### On the share of Se replaced by Te needed for a given lattice parameter b in Sb8Se5S7 (Pm)

The question here is the share of Se replaced by Te at which Sb8Se5S7 (Pm) attains a lattice parameter b of 3.98 Å, within 0.01 Å, and it is answered by calculations with PBE+D3(BJ) in VASP. Runs could be performed at 0, 20, 60, 80 and 100 % and at no other settings.

A first calculation at 60 % gives 3.96 Å.

The value falls short of the target, and with only one run the direction is unknown. A second run at 0 % gives 3.90 Å.

The last two runs, joined by a straight line, point to about 80 %. The closest available setting, 80 %, gives 3.98 Å.

That result is within the tolerance, and no further runs were needed.